Identification of a crystal with a target Young's modulus among crystals of space group C2/m

Among 15 crystals of space group C2/m, one is to be found whose Young's modulus equals 204.3 GPa within a tolerance of 8.0 GPa. The candidates are calculated one after another, with PET-MAD-S 1.6+D3(BJ) in UPET 0.3.1. Earlier calculations give the volume per atom of the candidates, which is tabulated below.

```
candidate     volume per atom (Å³)
MoTeSe                        23.1
Bi4Sb2Te9                     34.4
Ga2Se5                        24.8
Y2Sc2InN5                     12.8
Cs2NbW2SbO12                  15.3
NaIn2AgS4                     20.3
Sn3Se2S4                      24.0
Sr2TaInN4                     13.9
Hf3TiSe8                      24.2
Sb2Te2Se                      30.8
BiBr3                         35.2
HfPtS4                        20.6
TiSn4S10                      22.3
Zr4Hf3SnS16                   22.7
Hf3Se2S4                      23.4
```

Earlier results for crystals of space group C2/m show that those with a larger volume per atom mostly have a lower Young's modulus. This is used to guide the choice of the next candidate.

1. For Sn3Se2S4, taken first, the Young's modulus comes out as 51.0 GPa.
2. As the result is too low, Y2Sc2InN5 is taken next, its volume per atom of 12.8 Å³ being smaller. The calculation gives 289.4 GPa.
3. If the last two results are joined by a straight line, the target corresponds to a volume per atom of roughly 16.8 Å³. Among those not yet calculated, Cs2NbW2SbO12 (15.3 Å³) is nearest, and the result is 206.3 GPa.

This crystal is therefore the one sought, and the search is ended.